**Looking among crystals with the rutile structure for one with the wanted volume per atom**

The task is to pick out, from 13 crystals with the rutile structure, a crystal whose volume per atom is 8.0 Å³ within 0.5 Å³. Each candidate is calculated in turn with r2SCAN, using VASP 6.6.1. We already know the mean atomic mass of all the candidates. They are listed here:

| candidate | mean atomic mass (u) |
|---|---|
| SiS2 | 30.7 |
| TiH2 | 16.6 |
| TeO2 | 53.2 |
| VS2 | 38.4 |
| RuS2 | 55.1 |
| CoF2 | 32.3 |
| MgF2 | 20.8 |
| MoO2 | 42.6 |
| IrSe2 | 116.7 |
| SiSe2 | 62.0 |
| RhO2 | 45.0 |
| CaI2 | 98.0 |
| MoS2 | 53.4 |

In earlier results for crystals with the rutile structure, the ones with a higher mean atomic mass were mostly also the ones with a larger volume per atom, and that guided the order of the search. Starting with RhO2, the result was 10.4 Å³. Too high, so the search moved to a lower mean atomic mass. The next candidate, VS2 with 38.4 u, gave 17.4 Å³. With VS2, the result went the wrong way, which shows that the mean atomic mass doesn't decide everything. I continued the search. Since the result is above the target, I moved to a lower mean atomic mass and took TiH2 (16.6 u), which gave 8.2 Å³. With 8.2 Å³, TiH2 meets the target of 8.0 Å³. In all, this took three runs.